For Ga2SeS (single layer), the share of Se replaced by Te is sought at which the band gap equals 2.013 eV to within 0.050 eV. The band gap is calculated with PBE using GPAW. Calculations could be carried out only at the following settings: 0, 33.3, 66.7 and 100 %.

The initial run at 66.7 % returned 1.379 eV.

As the value is too low and the direction is not yet known, a second point was calculated at 0 %. The result was 2.013 eV.

The result agrees with the target of 2.013 eV within the tolerance, so no further runs are needed. The search took two runs.